**Selection of a crystal by ionisation energy from films that contain calcium**

We sought, among 14 films that contain calcium, a crystal with an ionisation energy of 7.13 eV to within 0.20 eV. Candidates were calculated one after another with r2SCAN using VASP. Structural relaxation had been carried out beforehand using PBEsol. Earlier calculations provide the band gap for all candidates, as summarised below.

| candidate | crystal structure | film | band gap (eV) |
|---|---|---|---|
| CaLiP(10-10) | P-62m | 6.0 Å | 1.0 |
| Ca2IN(11-20) | R-3m | 7.5 Å | 1.7 |
| CaClF(111) | – | 8 Å, F at the surface | 5.5 |
| CaPb2Sb2(0001) | – | 8 Å, Pb at the surface | 0.2 |
| Rb2CaH3Br(001) | – | 15 Å, Br at the surface | 4.1 |
| Ca2SnO4(100) | Pbam | 8.6 Å | 2.1 |
| CaAlAs(11-20) | P3m1 | 5.9 Å | 0.4 |
| CaH2(110) | fluorite | 5.7 Å | 1.9 |
| CaCl2(001) | – | 10 Å, Ca at the surface | 5.8 |
| CaTiO3(001) | Pnma | 8.0 Å | 2.7 |
| CaMgSi(010) | Pnma | 8.8 Å | 0.5 |
| CaMoO4(001) | – | 8 Å, O at the surface | 3.7 |
| CaSe(001) | rock salt | 8.8 Å | 2.7 |
| CaHF(110) | half-Heusler | 11.5 Å | 4.6 |

Among films that contain calcium, a larger band gap has mostly been found together with a higher ionisation energy in earlier results, and the selection of candidates was guided accordingly.

1. We began with CaSe(001), for which the ionisation energy is 4.96 eV.
2. Since the result is too low, CaClF(111), whose band gap is larger at 5.5 eV, was calculated next, giving 6.55 eV.
3. The value lies below the target. The next candidate, CaCl2(001), has a larger band gap of 5.8 eV and gives 7.10 eV.

As this value matches the target within the tolerance, the search ends with this crystal, after three runs in total.